### Selecting among films with (110) faces that contain selenium by electron affinity

This section records a search among 14 films with (110) faces that contain selenium for one with an electron affinity of 4.0 eV, with a tolerance of 0.1 eV. Candidates are calculated one after another with HSE06 using VASP. The structures used had previously been relaxed with PBEsol.

The following table lists the band gap of the candidates, drawn from calculations carried out earlier.

\begin{tabular}{lrrr}
\hline
candidate & crystal structure & film & band gap (eV) \\
\hline
Th5Si5Se4O16(110) & – & 13 Å, Se at the surface & 2.7 \\
HgSe(110) & – & 9 Å, Se at the surface & 1.3 \\
Pb4Se3S(110) & P4/mmm & 15.1 Å & 1.2 \\
Zn2TeSe(110) & – & 8 Å, Te at the surface & 2.6 \\
Ti3Sn3Se2S10(110) & – & 8 Å, Se at the surface & 1.3 \\
PbSe(110) & rock salt & 8.6 Å & 1.6 \\
Mg5Zn5Te6Se4(110) & – & 11 Å, Se at the surface & 2.6 \\
Pb2SeS(110) & P4mm & 9.2 Å & 1.3 \\
BeSe(110) & zinc blende & 5.4 Å & 2.6 \\
GaCuSe2(110) & I-42d & 5.9 Å & 1.4 \\
Pb5TeSe4(110) & C2/m & 8.2 Å & 1.4 \\
Sb4Te3Se3(110) & P-1 & 7.0 Å & 1.2 \\
SnSeS(110) & I4\_1md & 5.3 Å & 1.6 \\
GaAgSe2(110) & I-42d & 4.2 Å & 3.2 \\
\hline
\end{tabular}

Earlier results for films with (110) faces that contain selenium show that those with a larger band gap mostly have a smaller electron affinity. This trend, which holds for films with (110) faces that contain selenium, guides the choice of candidates. First, Th5Si5Se4O16(110) is calculated, giving an electron affinity of 3.3 eV. The result is below the target, which points to a crystal with a smaller band gap. PbSe(110), whose band gap is 1.6 eV, gives 3.4 eV. Too low, so the search moves to a smaller band gap. Sb4Te3Se3(110), at 1.2 eV, yields 4.1 eV. This crystal matches the target within the tolerance and is the one sought.